The task is to find a crystal with an electron affinity of 4.4 eV, within 0.1 eV. There are 11 films that contain tellurium to choose from. We calculate them one by one with HSE06 in VASP 6.6.1. The crystal structures were relaxed beforehand with r2SCAN.

Below is the band gap of each candidate, as found in earlier calculations.

| candidate | crystal structure | film | band gap (eV) |
|---|---|---|---|
| Pb4Te2SeS(010) | C2/m | 4.4 Å | 2.0 |
| Mg2Cd3Te5(11-20) | R3m | 4.6 Å | 3.1 |
| Ge2TeSe(010) | Cm | 8.1 Å | 1.3 |
| HgCdTe2(11-20) | P3m1 | 6.9 Å | 2.1 |
| ZnCd2Hg3Te3S3(010) | Cm | 6.5 Å | 1.8 |
| Ge2Sb2Te5(010) | Cm | 12.0 Å | 0.8 |
| ZnHgTeSe(11-20) | P3m1 | 8.5 Å | 1.9 |
| Cd2TeSe(100) | P4/nmm | 8.3 Å | 1.7 |
| Cd2HgTe2Se(11-20) | P3m1 | 9.0 Å | 1.8 |
| SnPbTeS(100) | Pmmn | 8.7 Å | 1.0 |
| Sn2Te5(010) | C2/m | 6.4 Å | 0.3 |

The band gap helps us here. In earlier results for films that contain tellurium, crystals with a larger band gap mostly had a smaller electron affinity.

1. The first candidate is Mg2Cd3Te5(11-20). Its electron affinity comes out as 3.1 eV.
2. Too low. We need a smaller band gap, so we take Ge2Sb2Te5(010) (0.8 eV). It gives 4.0 eV.
3. The value is below the target. Next comes Sn2Te5(010), whose band gap is smaller at 0.3 eV. The result is 4.4 eV.

With this crystal the search is complete.